At which pressure does the volume per atom of Co3NiSi8 (Cmmm) reach 12.53 Å³, to within 0.05 Å³? Calculations with PBE in VASP answer the question. The available runs cover 0, 4, 8 and 16 GPa and nothing in between.

A first run at 0 GPa returns 12.89 Å³. So far the result is too high, and pressure lowers the volume per atom. That points the search toward 8 GPa, where the value becomes 12.37 Å³. Treating the change between the last two runs as linear, we expect the target near 5.5 GPa. The run at 4 GPa, the nearest available, gives 12.62 Å³. Between 4 GPa and 8 GPa, neighbours among the available settings, the results bracket the target of 12.53 Å³ without either landing inside the tolerance. 4 GPa comes closest, at 12.62 Å³. Linear interpolation places the target at about 5.4 GPa.